The question here is at which biaxial strain in the (100) plane the strain normal to the plane of InCu3Ag2Sn2 (Pm) reaches -2.1 %, to within 0.2 %. We answer it with r2SCAN calculations in VASP. Only the settings -2, -1, +1 and +2 % are available for runs.

A first calculation at +1 % yields -1.0 %. The current value is too high. It is known that a crystal that is stretched in a plane usually gets thinner across it, so +2 % is the sensible next step. The run at +2 % gives -2.0 %. This meets the target of -2.1 % within the tolerance, so no further runs are needed.